The objective is a change in volume per atom of −1.1 % for WMoO6 (P4/mmm), to within 0.1 %, by adjusting the pressure. Each run is a PET-MAD-S 1.6 calculation in UPET. Only the following settings can be evaluated: 2.5, 5, 7.5 and 10 GPa.

A first calculation at 10 GPa yields −4.1 %. The opening run was placed at the end of the range and returned a value below the target. This leaves candidate settings on one side only. The run at 7.5 GPa follows and yields −3.2 %.

Using a linear estimate from the last two runs, the target lies at about 1.7 GPa. The nearest available setting, 2.5 GPa, gives −1.1 %. The result is close enough to the target, and the search stops after three runs.